### Screening crystals of space group R3m for a set minimum direct gap

Among 12 crystals of space group R3m, we are looking for one whose minimum direct gap is 4.15 eV, to within 0.10 eV. Each candidate is calculated in turn with mBJ in VASP. The atomic positions and cell shapes were relaxed in advance, using PBEsol. The table below lists the mean atomic mass of each candidate, which is already known.

\begin{tabular}{lr}
\hline
candidate & mean atomic mass (u) \\
\hline
Cd4HgSe4S & 99.8 \\
Zn5Se2S3 & 58.1 \\
SrTiO3 & 36.7 \\
Zn2Cd3Se2S3 & 72.2 \\
Cu3TeS3Cl & 56.2 \\
ScGaO3 & 32.5 \\
Mg4Zn3O7 & 29.0 \\
ScZn3InO6 & 41.1 \\
Zr2NiPtSn2 & 112.3 \\
ScZnInO4 & 41.3 \\
GePbSeS & 97.7 \\
Si4Ge & 37.0 \\
\hline
\end{tabular}

Among crystals of space group R3m, a higher mean atomic mass usually goes with a smaller minimum direct gap, according to earlier results. This helps us decide which candidate to try next. First up is ScZn3InO6. Its minimum direct gap is 3.01 eV. The result is below the target. We therefore move to a lower mean atomic mass and try Mg4Zn3O7 (29.0 u), which gives 4.20 eV. This crystal matches the target of 4.15 eV, so the search ends after two runs.